The question is at which pressure the refractive index at 193 nm of SnS2 (P6_3mc) reaches 2.535, within 0.020. We answer it with r2SCAN+rVV10 calculations in VASP. The set of possible runs is limited to 0, 2, 4, 6 and 8 GPa.

We start at 0 GPa and get 2.428. So the opening run was at the edge of the range, and it gave too low a value. There is no room to go further out, which means every remaining candidate is on one side. We take 4 GPa next and get 2.539.

So the result falls within the tolerance, and the search is finished after two runs. An interpolation between the runs puts an exact 2.535 at roughly 3.86 GPa.